## Tuning the lattice parameter b of CsGaSeO (Pmm2) through the pressure

The question was what pressure brings the lattice parameter b of CsGaSeO (Pmm2) to 4.1094 Å, give or take 0.0040 Å. I searched for the answer with MACE-MPA-0 in MACE 0.3.16. The settings available to me are 0, 0.5, 1 and 1.5 GPa, and nothing in between.

Starting at 0 GPa, I got a value of 4.1897 Å. The last result was too high, and since pressure usually shortens the lattice parameters, 0.5 GPa was the sensible next setting. That run gave 4.1610 Å. Following a straight line through the last two results, I expected the target near 1.40 GPa. So I tried 1.5 GPa, the nearest setting, and got 4.1086 Å. That falls within the tolerance, so I did not need further runs. It took three runs in all.